For BN (zinc blende), the biaxial strain in the (001) plane is varied until the mean nearest-neighbour distance reaches 1.569 Å within 0.002 Å, with each run calculated by PBEsol in Quantum ESPRESSO. The choice is limited to -2, -1, 0, +1 and +2 %, because runs were possible only at these settings.

Starting at 0 % gives a value of 1.562 Å.

Up to this point the value was too low. It is known that stretching a crystal usually moves its atoms apart, so the search moved to +2 % and obtained 1.578 Å.

A straight line through the last two runs reaches the target at about +0.9 %. The nearest available setting is +1 %, which gives 1.570 Å.

The result lies close enough to 1.569 Å to count as a match, and the search stopped here.